Among 9 films that contain tellurium, one with a work function of 4.65 eV within 0.02 eV is sought. The calculations use PBEsol in Quantum ESPRESSO 7.5, one candidate at a time.

Earlier calculations already provide mean nearest-neighbour distance for all candidates, summarised in this table.

```
candidate       crystal structure                     film  mean nearest-neighbour distance (Å)
InTe(110)               rock salt                    8.7 Å                                 2.98
Hg3TeS2(110)                    –  12 Å, Te at the surface                                 2.53
Pb2TeSe(010)               Pmc2_1                   22.6 Å                                 2.97
RbMnTe2(100)                I-4m2                    8.6 Å                                 2.86
MnPdTe2(10-10)              P-3m1                    3.6 Å                                 2.74
ZrSiTe(100)                P4/nmm                    3.7 Å                                 2.65
RhTe2(100)                   Pnnm                    8.1 Å                                 2.55
NiTe(10-10)             NiAs type                    3.4 Å                                 2.58
TlMo3Te3(0001)             P6_3/m                    4.6 Å                                 2.74
```

For films that contain tellurium, earlier results indicate that work function mostly falls where mean nearest-neighbour distance is larger. The search uses this to pick candidates. A first calculation on RbMnTe2(100) yields 4.02 eV. Too low. Next is Hg3TeS2(110), whose mean nearest-neighbour distance of 2.53 Å is smaller, with a result of 4.63 eV. The search is complete after two runs, since this crystal meets the target.